**Band gap among crystals of space group Cm that contain phosphorus**

Among 11 crystals of space group Cm that contain phosphorus, which has a band gap of 1.39 eV, within 0.06 eV? We calculate the band gap for one candidate after another with PBEsol in Quantum ESPRESSO.

The formation energy of each candidate is known from earlier calculations and is listed below.

```
candidate,formation energy (eV/atom)
AlIn2Sb2P,-0.1447
In6SbAsP4,-0.1666
Al5GaSbAs3P2,-0.3670
Al3InAs3P,-0.3987
WMoP3N,-0.3899
GaIn4Sb4P,-0.0954
AlGa2InP3N,-0.3135
Al2GaInAs2P2,-0.3592
Al3GaSb3P,-0.1811
AlGa3SbPN2,-0.1805
AlInP2,-0.3750
```

For crystals of space group Cm that contain phosphorus, earlier results indicate that the band gap is mostly smaller where the formation energy is higher. The choice of candidates follows this trend.

A first calculation, for GaIn4Sb4P, yields a band gap of 0.00 eV.

This is too low, so a crystal with a lower formation energy is tried next: AlInP2, whose formation energy is -0.3750 eV/atom. It gives 1.51 eV.

From the last two results, a linear estimate gives a formation energy of roughly -0.3528 eV/atom. Among the candidates left, Al2GaInAs2P2 is nearest with -0.3592 eV/atom. The result is 0.83 eV.

The result falls short of the target. We therefore choose Al5GaSbAs3P2, whose formation energy is lower (-0.3670 eV/atom), and obtain 0.85 eV.

The search stops here after four runs. The rule and the data collected up to this point place the formation energy of the wanted crystal between -0.3750 eV/atom and -0.3670 eV/atom, and none of the remaining candidates falls in that range. Of all results, AlInP2's value of 1.51 eV came closest.